Using PBEsol in VASP 6.6.1, we look for the biaxial strain in the (11-20) plane that brings the mean nearest-neighbour distance of AuSn (NiAs type) to 2.782 Å, within 0.003 Å. The set of possible runs is fixed: -1.6, -0.8, 0, +0.8 and +1.6 %.

Starting at +0.8 %, the result is 2.825 Å. As stretching a crystal usually moves its atoms apart, and the result so far is too high, -0.8 % is tried next. It yields 2.798 Å.

On a straight line through the two most recent points, the target would be met at about -1.75 %. The closest available setting, -1.6 %, gives 2.783 Å. That is close enough to the target of 2.782 Å, and the search stops after three runs.